Finding the strain along [0001] under uniaxial stress that gives Ge3N4 (P6_3/m) its wanted density

For Ge3N4 (P6_3/m), we search for the strain along [0001] under uniaxial stress that brings the density to 5.246 g/cm³, within 0.005 g/cm³. Each run uses r2SCAN in the unnamed code. Only the settings -1.6, -0.8, 0, +0.8 and +1.6 % are available for a run, and the search stays within them.

We start at -1.6 % and obtain 5.322 g/cm³. The current result is too high. Since stretching a crystal usually lowers its density, the next run moves to -0.8 %, which gives 5.296 g/cm³.

A linear estimate gives about +0.74 %. Since +0.8 % is the nearest available setting, we run it and get 5.246 g/cm³. This lies within the tolerance, so the search stops after three runs.